Search over biaxial strain in the (100) plane for a chosen in-plane stress of Al3In2P5 (Imm2)

Target: an in-plane stress of 2.4 GPa for Al3In2P5 (Imm2), within 0.3 GPa. Calculations with GFN1-xTB in tblite search over biaxial strain in the (100) plane. Only the settings -2, -1, +1 and +2 % are available for runs.

The first run, at -2 %, gives -2.7 GPa. So far the result is too low, and more stretching needs more tensile stress. The search therefore moves to -1 %: -1.3 GPa. On a straight line through the last two points, the target lies at about +1.6 %. A run at the nearest setting, +2 %, gives 2.5 GPa. That meets the target: at +2 %, the result is 2.5 GPa, against 2.4 GPa, after three runs.